Searching crystals that contain niobium for a target density

This search looks for a density of 9.458 g/cm³, within 0.300 g/cm³, among 12 crystals that contain niobium. Each candidate is calculated in turn with LDA in the unnamed code.

Each candidate is listed with its known mean atomic mass.

| candidate | mean atomic mass (u) |
|---|---|
| SrNbPS6 (P312) | 45 |
| Ta2NbN3 (R32) | 83 |
| Nb4CN3 (P3m1) | 53 |
| LaNbGe2O8 (I-4m2) | 42 |
| TiTaNbC3 (P3m1) | 60 |
| Nb3Sb (Pm-3n) | 100 |
| Ti2NbCu3 (P3m1) | 63 |
| NbSbS4 (Cmmm) | 57 |
| Na2Li2Ta3NbO12 (R3) | 44 |
| NbS (NiAs type) | 62 |
| NbWCN (Fdd2) | 76 |
| YNbPb2O6 (Fm-3m) | 69 |

In earlier results for crystals that contain niobium, a higher mean atomic mass usually accompanies a higher density. Candidates are chosen with this in mind.

1. Nb4CN3 is calculated first. The result is 8.293 g/cm³.
2. This falls short of the target. The next candidate has a higher mean atomic mass. We choose TiTaNbC3, with 60 u, which yields 9.478 g/cm³.

The target, 9.458 g/cm³, is thus met by this crystal. In total the search took two runs.